The target is a density of 5.39 g/cm³ for YScN2 (P4/mmm), within 0.01 g/cm³. The corresponding strain along [100] under uniaxial stress is located by a sequence of PBEsol calculations in Quantum ESPRESSO. Calculations can be carried out only at -4.5, -3, -1.5 and 0 %.

A first calculation at 0 % gives 5.24 g/cm³. The current value is too low. It is known that stretching a crystal usually lowers its density. The search therefore moves to -3 %, which yields 5.34 g/cm³. From a linear estimate based on the last two runs, the target lies at about -4.5 %. The next run is therefore made at -4.5 %, the nearest available setting, and gives 5.38 g/cm³. The result is within the tolerance, so the search is complete after three runs.